Calculations with r2SCAN in VASP were used to determine the pressure at which the density of VPt (Pmma) reaches 14.66 g/cm³, within 0.03 g/cm³. No settings other than 0, 2.5, 5 and 10 GPa were considered in the calculations.

The search is started at 0 GPa, where 14.54 g/cm³ is obtained. The next run used 2.5 GPa, which gave 14.67 g/cm³. This setting was chosen on the side indicated by physics, since pressure raises the density and the preceding value was too low. The deviation from the target is within the tolerance. The search was therefore closed. Interpolation between the runs places the exact value of 14.66 g/cm³ at about 2.31 GPa.